Among 13 crystals that contain lithium, we look for a formation energy of -2.863 eV/atom within 0.090 eV/atom. Candidates are run one after another, with MACE-MPA-0 in MACE 0.3.16. We already have the mean nearest-neighbour distance of every candidate from earlier calculations. The table shows them.

```
candidate         structure  mean nearest-neighbour distance (Å)
LiLu4AlSe8            F-43m                                 2.60
CaLi2SiO4             I-42m                                 1.83
LiAgTe         half-Heusler                                 2.87
LiPb2BiO6                R3                                 2.20
CaLi4Ta4PbO14          Cmmm                                 2.05
NaLiFe2As2             P4mm                                 2.51
Li6MnCl8              Fm-3m                                 2.57
CsLiTa2O6             Fm-3m                                 2.20
Li2AuSb               F-43m                                 2.86
NaLiLu2O4             I-4m2                                 2.24
LiGaIr4O8             F-43m                                 2.00
LiInSnO4             Pmc2_1                                 2.06
KLiTa2O6               Pmm2                                 2.04
```

In crystals that contain lithium, a higher formation energy mostly goes with a larger mean nearest-neighbour distance, according to earlier results. This guides the search.

We start with LiLu4AlSe8, which gives -1.609 eV/atom. This is too high, so we pick a crystal with a smaller mean nearest-neighbour distance: LiPb2BiO6, at 2.20 Å. It gives -1.244 eV/atom. The result for LiPb2BiO6 moved away from the target, against the rule of thumb. So the mean nearest-neighbour distance is not all that counts. We continue. Since the result is too high, the next candidate has a smaller mean nearest-neighbour distance: LiGaIr4O8, at 2.00 Å, giving -0.929 eV/atom. LiGaIr4O8 does not follow the rule of thumb and lands further off. The mean nearest-neighbour distance is not the whole story. We go on. Since the result is too high, the next candidate has a smaller mean nearest-neighbour distance: CaLi2SiO4, at 1.83 Å, giving -2.817 eV/atom. That is the crystal we were after. The search ends.